Finding the share of Sb replaced by Bi at which Sb2Te3 (R-3m) reaches a target volume per atom

We determine at what share of Sb replaced by Bi the volume per atom of Sb2Te3 (R-3m) comes to 31.5 Å³ within a tolerance of 0.1 Å³. The calculations are carried out with MACE-MPA-0+D3(BJ) in MACE 0.3.16. Within the present set of calculations, the setting can take only the values 0, 25, 50, 75 and 100 %, and values in between are not accessible.

At 50 %, the starting point of the search, the result is 32.8 Å³. This value is too high, and since a single run does not show which way to go, a second run is made at 0 %. It gives 31.5 Å³. That is close enough to the target, so the search stops at this point, having taken two runs.